# The strain along [001] under uniaxial stress required for a chosen minimum direct gap in AlInAsP (Pmm2)

At which strain along [001] under uniaxial stress does the minimum direct gap of AlInAsP (Pmm2) come to 1.02 eV, to within 0.01 eV? We answer this question with WC+SOC calculations in GPAW 26.7.0. All structures entered the calculations in the form obtained from an earlier relaxation with PBEsol. The admissible settings for a run are -1.5, 0, +1.5 and +3 %. No other values can be treated.

A first calculation at 0 % gives a value of 0.96 eV. The result lies below the target. To learn in which direction to move, we make a second run at -1.5 % and obtain 1.02 eV. This lies within the tolerance of the target, and the search ends here after two runs.